**Which of the crystals that contain tungsten has the density of states near the Fermi level I want?**

The task: find among 15 crystals that contain tungsten one whose density of states near the Fermi level is 0.937 states/eV per atom, within 0.030 states/eV per atom. I worked through the candidates one at a time with HSE06 in the unnamed code. The mean atomic mass is already known for all candidates, as listed here:

```
candidate,mean atomic mass (u)
Nb2W (I4/mmm),123
Al2W5Mo (P-4m2),134
Ti3WC4 (I4/mmm),47
AlWO4 (Cmmm),46
CoW (R-3m),121
CuW (Pmma),124
Ti3Al2W (P4/mmm),64
LuWO4 (Cmmm),70
Ti3Ru2W (P4/mmm),88
WSi2 (I4/mmm),80
HfTi2WSi4 (Pm),71
WMo3N4 (P-3m1),66
WB (I4_1/amd),97
TaWMo4 (Cmmm),125
Ti2TaW5 (I4/mmm),149
```

Earlier results offer a useful hint for crystals that contain tungsten. Those with a higher mean atomic mass mostly also have a higher density of states near the Fermi level, so I chose with that in mind.

I started with Nb2W, which gives 0.861 states/eV per atom.

Since the value is too low, I chose Al2W5Mo, with a mean atomic mass of 134 u, which is higher. The result is 0.343 states/eV per atom.

Against the rule of thumb, the result for Al2W5Mo drifted away from the target. The mean atomic mass alone does not decide, and I went on. Since the value is too low, I chose Ti2TaW5, with a mean atomic mass of 149 u, which is higher. The result is 0.923 states/eV per atom.

That meets the target of 0.937 states/eV per atom, so this crystal is the one.